At what pressure is the change in volume per atom of AlN (wurtzite) equal to -2.90 %, within 0.10 %? PBE calculations in Quantum ESPRESSO give the answer. Runs are possible only at the following settings: 1.5, 3, 4.5 and 6 GPa.

A run at 1.5 GPa yields -0.76 %. Starting at the extreme setting left a value that is too high. Every remaining setting lies on one side. The next run uses 4.5 GPa and gives -2.21 %. A linear estimate from the last two runs puts the target near 5.9 GPa. The closest setting, 6 GPa, gives -2.89 %. This is within the tolerance of the target, so the search ends.